**Selecting from crystals of space group P222_1 by formation energy**

Sought here is a crystal among 9 crystals of space group P222_1 with a formation energy of −0.464 eV/atom, within 0.040 eV/atom. Values come from PBEsol in Quantum ESPRESSO, one candidate at a time. Listed below is the mean nearest-neighbour distance for each candidate, taken from earlier calculations.

| candidate | mean nearest-neighbour distance (Å) |
|---|---|
| AlGaSbP | 2.4620 |
| AlC2N | 1.6725 |
| BC2N | 1.5463 |
| GaC2N | 1.6795 |
| InTlCu2Se4 | 2.4532 |
| PC2N | 1.6242 |
| MgZnCd2Te4 | 2.7190 |
| MgZnCd2Se4 | 2.5241 |
| AlGaSbN | 2.1368 |

Earlier results for crystals of space group P222_1 show that those with a larger mean nearest-neighbour distance mostly have a lower formation energy. This guides the choice. Starting with AlGaSbP gives −0.237 eV/atom. That is too high, so a crystal with a larger mean nearest-neighbour distance is next: MgZnCd2Te4, whose mean nearest-neighbour distance is 2.7190 Å. It gives −0.480 eV/atom. That matches the target of −0.464 eV/atom, so this is the crystal the search was looking for. Total: two runs.